It is to be found which of 15 gallium-doped crystals reaches a substitution energy of 1.217 eV to within 0.100 eV. For this, PBEsol calculations in Quantum ESPRESSO are run on one candidate at a time. The following table lists the change in volume per atom of the candidates, taken from earlier calculations.

```json
[
  {"candidate": "SiGe4Sn3", "crystal structure": "P-43m", "defect": "Ga-doped, cell of 32 atoms", "change in volume (%)": 0.375},
  {"candidate": "MgZn3O4", "crystal structure": "I-42m", "defect": "Ga-doped, cell of 32 atoms", "change in volume (%)": 0.746},
  {"candidate": "CaGeN2", "crystal structure": "I-42d", "defect": "Ga-doped, cell of 32 atoms", "change in volume (%)": -0.139},
  {"candidate": "Cd2HgSeS2", "crystal structure": "P3m1", "defect": "Ga-doped, cell of 24 atoms", "change in volume (%)": -0.430},
  {"candidate": "Ti2SiGe", "crystal structure": "Pmmm", "defect": "Ga-doped, cell of 32 atoms", "change in volume (%)": -0.361},
  {"candidate": "ZnSiN2", "crystal structure": "R3m", "defect": "Ga-doped, cell of 28 atoms", "change in volume (%)": 0.964},
  {"candidate": "SrAlSi", "crystal structure": "P-6m2", "defect": "Ga-doped, cell of 24 atoms", "change in volume (%)": -0.449},
  {"candidate": "Cd", "crystal structure": "hcp", "defect": "Ga-doped, cell of 36 atoms", "change in volume (%)": -0.046},
  {"candidate": "WSiGe", "crystal structure": "I4mm", "defect": "Ga-doped, cell of 27 atoms", "change in volume (%)": 0.001},
  {"candidate": "LiInAg2", "crystal structure": "Heusler", "defect": "Ga-doped, cell of 32 atoms", "change in volume (%)": 0.601},
  {"candidate": "WGe2SnO8", "crystal structure": "Cmm2", "defect": "Ga-doped, cell of 24 atoms", "change in volume (%)": 0.120},
  {"candidate": "LiCd5O3F5", "crystal structure": "R3m", "defect": "Ga-doped, cell of 28 atoms", "change in volume (%)": -3.595},
  {"candidate": "BeF2", "crystal structure": "P6_222", "defect": "Ga-doped, cell of 27 atoms", "change in volume (%)": 2.790},
  {"candidate": "In2Ge2O7", "crystal structure": "C2/m", "defect": "Ga-doped, cell of 33 atoms", "change in volume (%)": 0.565},
  {"candidate": "Zn3Cd3TeS5", "crystal structure": "P3m1", "defect": "Ga-doped, cell of 36 atoms", "change in volume (%)": 1.384}
]
```

In choosing candidates, use is made of earlier results for gallium-doped crystals, in which a higher substitution energy was mostly found where the change in volume per atom was larger.

1. A first calculation was made for Ga-doped WSiGe, giving -0.140 eV.
2. To bring the result up, a candidate with a larger change in volume per atom is needed. The next calculation is for Ga-doped Zn3Cd3TeS5, with a change in volume per atom of 1.384 %, and gives 1.172 eV.

Since this crystal meets the target, it is taken as the result of the search, which required two runs.